Volume per atom of LiMnO2 (Pmmn) as a function of biaxial strain in the (010) plane

We search for the biaxial strain in the (010) plane that brings the volume per atom of LiMnO2 (Pmmn) to 9.01 Å³ ± 0.01 Å³, using PBEsol in VASP. Only 0, +0.5, +1 and +1.5 % can be used as settings for the runs.

A first calculation at 0 % returns 8.97 Å³.

The current value is too low. It is known that stretching a crystal usually gives it more volume. Accordingly, +1 % comes next and yields 9.06 Å³.

A straight line through the two latest results crosses the target at roughly +0.44 %. With +0.5 % as the nearest available setting, the run gives 9.01 Å³.

With the result this close to 9.01 Å³, within the tolerance, no further runs are needed. The search took three runs.